Which of 12 crystals that contain copper has a formation energy of -1.32 eV/atom, within 0.09 eV/atom? The formation energy is calculated with PBEsol in VASP 6.6.1, one candidate at a time. The mean atomic mass is already known for every candidate:

```
candidate          mean atomic mass (u)
La2TiCuS6 (Fm-3m)                    58
GaCuTeSe (P3m1)                      85
K2ScCuI6 (Fm-3m)                     95
ScCu2Pd (P4/mmm)                     70
CdCu2S2 (I4/mmm)                     61
SrCuPt (Imma)                       115
CrCuSO (Pm)                          41
CuBiO2 (Immm)                        76
CuScO2 (P6_3/mmc)                    35
Nb4Cu2O11 (C2/m)                     40
Cu3SbTe4 (P-43m)                    103
Mg3Zn2CuO6 (Cm)                      30
```

In crystals that contain copper, as earlier results show, the formation energy mostly rises with the mean atomic mass: a higher mean atomic mass goes with a higher formation energy. This guides the search. The first candidate is SrCuPt. Its formation energy comes out as -0.49 eV/atom. That is too high, so the next candidate has a lower mean atomic mass: GaCuTeSe, with 85 u. It gives -0.28 eV/atom. The rule of thumb fails for GaCuTeSe, whose result moved away from the target. The mean atomic mass is only part of the picture. The search goes on. Since the value is too high, La2TiCuS6 is chosen next for its lower mean atomic mass, 58 u. It gives -1.34 eV/atom. This crystal meets the target, which ends the search after three runs.